**Setting the lattice parameter c of Si2Ge3Sn (P3m1) by means of share of Si replaced by B**

Runs with PET-MAD-S 1.6 in UPET are used to find the share of Si replaced by B at which Si2Ge3Sn (P3m1) reaches a lattice parameter c of 9.9697 Å. A deviation of up to 0.0050 Å is accepted. Calculations are available only at 0, 5.56, 12.5 and 25 %.

The search starts at 25 %. The result is 9.8961 Å. The first run used an extreme setting. Its value was too low. Only settings on one side remain. The next run uses 12.5 %. It gives 9.9184 Å. The last step went the right way but not far enough. The next run is at 5.56 %, further on. It gives 9.9663 Å. This is within the tolerance. The search ends here.

The table below lists all runs described above, in the order in which they were made.

| share replaced (%) | c (Å) |
|---|---|
| 25 | 9.8961 |
| 12.5 | 9.9184 |
| 5.56 | 9.9663 |